Search among films with (11-20) faces that contain oxygen for a crystal with a prescribed electron affinity

The search concerned 10 films with (11-20) faces that contain oxygen. An electron affinity of 3.84 eV, with a tolerance of 0.08 eV, was to be found, and the candidates were calculated one at a time at the WC level with SIESTA 5.4.2. All structures had been relaxed previously, using PBE.

The candidates are listed below together with their band gap, taken from earlier calculations.

\begin{tabular}{lrrr}
\hline
candidate & crystal structure & film & band gap (eV) \\
\hline
Mg3ZnO4(11-20) & P3m1 & 4.9 Å & 2.362 \\
KCaCO3F(11-20) & P-6m2 & 7.7 Å & 4.221 \\
LiNbO3(11-20) & R3c & 7.8 Å & 2.945 \\
ZnAlInO4(11-20) & R3m & 8.2 Å & 1.651 \\
In2CO(11-20) & R3m & 3.7 Å & 0.452 \\
YAlO3(11-20) & R-3c & 8.0 Å & 3.903 \\
MgZn2HgO4(11-20) & P3m1 & 6.7 Å & 1.105 \\
Na2TaNbO6(11-20) & R-3 & 8.3 Å & 2.346 \\
AlInCdO4(11-20) & R3m & 5.0 Å & 0.837 \\
Li2TaNbO6(11-20) & R-3 & 7.8 Å & 2.602 \\
\hline
\end{tabular}

Among films with (11-20) faces that contain oxygen, a larger band gap has mostly been found together with a smaller electron affinity in earlier results. The choice of the next candidate is guided by this. The first candidate was YAlO3(11-20), for which an electron affinity of 2.44 eV was obtained. A result below the target was obtained, so Mg3ZnO4(11-20) was selected, having a smaller band gap of 2.362 eV. The calculation gave 2.79 eV. Since the last result was too low, a candidate with a smaller band gap was taken. For MgZn2HgO4(11-20) (1.105 eV), 4.25 eV was obtained. A linear estimate from the last two results indicated a band gap of about 1.458 eV. The nearest remaining candidate, ZnAlInO4(11-20) (1.651 eV), yielded 4.38 eV. Contrary to the rule of thumb, the result for ZnAlInO4(11-20) departed from the target. The band gap alone is thus insufficient as a guide, and the search was continued. A result above the target was obtained, so Na2TaNbO6(11-20) was selected, having a larger band gap of 2.346 eV. The calculation gave 3.84 eV. This crystal meets the tolerance and is recorded as the result of the search, which required five runs.